## Searching crystals of space group P4/mmm that contain oxygen for a wanted density

Task: which of 10 crystals of space group P4/mmm that contain oxygen has a density of 6.372 g/cm³, within 0.200 g/cm³? We calculate the density with SevenNet-0 in SevenNet, one candidate at a time.

The table below lists the known mean atomic mass of each candidate.

\begin{tabular}{lr}
\hline
candidate & mean atomic mass (u) \\
\hline
NbPb2BiO6 & 81 \\
BaHf2PbO6 & 80 \\
TaPb2BiO6 & 90 \\
SrFeCO2 & 37 \\
TiPbSeO2 & 73 \\
K6IBrO2 & 47 \\
Ru2SnPbO6 & 62 \\
VPb2BiO6 & 77 \\
LiNiO2 & 24 \\
Sr2HfNbO6 & 54 \\
\hline
\end{tabular}

Among crystals of space group P4/mmm that contain oxygen, the density is mostly higher where the mean atomic mass is higher. This is known from earlier results. We choose candidates with it in mind. The first candidate is VPb2BiO6. The calculation gives 8.766 g/cm³. The result is too high. Next comes a crystal with a lower mean atomic mass. We take Sr2HfNbO6 (54 u) and get 6.452 g/cm³. This value is close enough to 6.372 g/cm³. We have found our crystal.